For AlN (rock salt), the biaxial strain in the (111) plane is varied until the volume per atom is 7.969 Å³ within 0.020 Å³. Each run is an r2SCAN calculation in VASP. We can run at -1.6, -0.8, 0, +0.8 and +1.6 %, nothing in between.

First run at 0 % gives 8.204 Å³.
Stretching a crystal usually gives it more volume. With the current value too high, that points to -0.8 %, which gives 8.082 Å³.
A straight line through the last two runs reaches the target at about -1.54 %. The nearest available setting is -1.6 %, which gives 7.962 Å³.
The search ends with this run, as the result lies within the tolerance.